# Tuning the volume per atom of NiCu7 (C2/m) by biaxial strain in the (001) plane

Target: a volume per atom of 11.99 Å³ for NiCu7 (C2/m), within 0.03 Å³. The setting varied is biaxial strain in the (001) plane, and the volume per atom is calculated with PET-OMat-S using UPET 0.3.1. Runs are available only at -1.2, 0, +1.2 and +2.4 %.

At 0 %, the starting point, the result is 11.63 Å³.
Current result: too low. It is known that stretching a crystal usually gives it more volume. That points to +2.4 %, which gives 11.98 Å³.
Since this is within tolerance, the search ends after two runs.